Among 10 crystals of four elements, one with a mean nearest-neighbour distance of 2.15 Å, to within 0.03 Å, is sought. Each candidate is calculated in turn with LDA in SIESTA 5.4.2.

The table lists the known mean atomic mass of every candidate.

\begin{tabular}{lr}
\hline
candidate & mean atomic mass (u) \\
\hline
ScAl2InN4 (P2/m) & 33.7 \\
Ga3In2Sb3P2 (Imm2) & 86.6 \\
InCuSnO4 (Imma) & 51.6 \\
BaW2PbO8 (I-4) & 70.0 \\
HfNbW2Mo2 (Imm2) & 138.5 \\
Nb4TeSe4S3 (Cm) & 75.9 \\
Ca2CuCl2O2 (I4/mmm) & 35.2 \\
Ba2TiPbO6 (P4/mmm) & 62.6 \\
AlGaIn4Sb6 (Cm) & 107.2 \\
InB4PN4 (R3m) & 24.5 \\
\hline
\end{tabular}

For crystals of four elements, earlier results link the mean atomic mass to the mean nearest-neighbour distance: where the mean atomic mass is higher, the mean nearest-neighbour distance is mostly larger. The choice of candidates follows this.

1. For InB4PN4, the first candidate, the mean nearest-neighbour distance comes out as 1.66 Å.
2. With the value too low, the next candidate is Nb4TeSe4S3, with a higher mean atomic mass (75.9 u). It yields 2.52 Å.
3. A linear estimate from the last two results gives a mean atomic mass of about 53.8 u. Of the remaining candidates, InCuSnO4 (51.6 u) is closest. It yields 2.06 Å.
4. A straight line through the last two results puts the target at a mean atomic mass of about 56.4 u. Ba2TiPbO6 comes nearest among those left, at 62.6 u, and gives 2.16 Å.

The crystal matches the target of 2.15 Å. The search ends after four runs.